Which strain along [1-100] under uniaxial stress brings the shear modulus of ZnSiN2 (R-3m) to 131.0 GPa within 0.2 GPa? Runs with PBEsol in Quantum ESPRESSO answer this. We can only run the calculations at -3, -1.5, 0, +1.5 and +3 %.

First run: 0 %, giving 126.9 GPa.

Below target. With only one run the direction is unclear, so we test +1.5 %, which gives 122.5 GPa.

A straight line through the last two runs reaches the target near -1.4 %. The closest available setting is -1.5 %, which gives 130.3 GPa.

Right direction, but too short. We continue to -3 % and get 130.9 GPa.

That matches 131.0 GPa within the tolerance, and the search is done.